This section reports on a search for the share of Sn replaced by C at which Ge3Sn (P3m1) attains a mean nearest-neighbour distance of 2.51 Å, with a tolerance of 0.02 Å. All runs use PBEsol in GPAW 26.7.0. Calculations can be carried out only at the following settings: 0, 33.3, 50, 83.3 and 100 %.

The initial run was made at 50 % and produced 2.26 Å.

To determine the direction of change, given that the value is too low, a second run was made at 100 %. It produced 2.14 Å.

The last step went in the wrong direction, so the next run was made on the other side, at 0 %. It gave 2.52 Å.

The search is therefore complete, having required three runs in total.

If the runs are interpolated, 2.51 Å exactly is expected at approximately 1.9 %.